## The volume per atom of Al2CoAg (P4/mmm) as a function of biaxial strain in the (001) plane

The aim here is to find the biaxial strain in the (001) plane that gives Al2CoAg (P4/mmm) a volume per atom of 13.62 Å³, within 0.01 Å³. I ran the calculations with PBEsol in VASP. Runs can be done at -3.6, -2.4, -1.2 and 0 % and at no other setting.

The first run, at -3.6 %, gave 13.40 Å³.

The value so far is too low. Since stretching a crystal usually gives it more volume, I moved to -2.4 %, which gave 13.49 Å³.

Following a straight line through the last two runs leads to about -0.7 %. The nearest available setting, -1.2 %, gave 13.56 Å³.

A linear estimate from the last two runs points to about -0.2 %. I used 0 %, the closest available setting, and it gave 13.62 Å³.

Since this lies within the tolerance, no further runs were needed. The search took four runs in total.